Here the pressure is varied until the calculated band gap of Al8Sb4AsP3 (R3m) lies within 0.008 eV of 0.302 eV. All runs use PBEsol in VASP 6.6.1. The available settings are 0, 1.5, 3 and 4.5 GPa, and runs at any other setting are not possible.

Starting at 0 GPa, the workflow obtains 0.336 eV. With the starting setting at the edge of what is available and its result above the target, the search can only proceed in one direction. It moves to 3 GPa, where the calculation returns 0.244 eV. A straight line through the last two runs reaches the target at about 1.1 GPa. The nearest available setting is 1.5 GPa, which gives 0.307 eV. The result is within the tolerance, so the workflow accepts it and stops the search.